Among 12 crystals that contain iron, a crystal with a net spin moment per atom of 0.399 μB, within 0.050 μB, is sought. The candidates are calculated individually with PBE in VASP 6.6.1. Values of the volume per atom, known from earlier calculations, are listed for all candidates below.

| candidate | structure | volume per atom (Å³) |
|---|---|---|
| LuFeSi2 | Pnma | 15.2 |
| MnFeB | Fmmm | 9.0 |
| K2Fe21C6 | Fm-3m | 10.7 |
| Fe2Co3Pt3 | Pmmm | 13.1 |
| HfTiFe4 | P-3m1 | 13.5 |
| FeNi3CuPt3 | P-4m2 | 13.1 |
| Fe5Pt | P-3m1 | 12.8 |
| Y2Fe5Ni5 | Amm2 | 14.2 |
| LuFe10P2 | P4/nmm | 12.1 |
| FeCo2Ni4Pt | P4mm | 11.7 |
| HfNb2Al6Fe2 | Pmmn | 15.6 |
| Lu3Ga8Fe3 | Immm | 16.9 |

Earlier results for crystals that contain iron show that those with a larger volume per atom mostly have a smaller net spin moment per atom. This relation guides the choice of the next candidate.

The search starts with Fe5Pt, and the result is 2.265 μB. Being too high, the last result points to a larger volume per atom. Lu3Ga8Fe3, with 16.9 Å³, is calculated next and gives 0.426 μB. This crystal therefore meets the requirement, and the search concludes after two runs.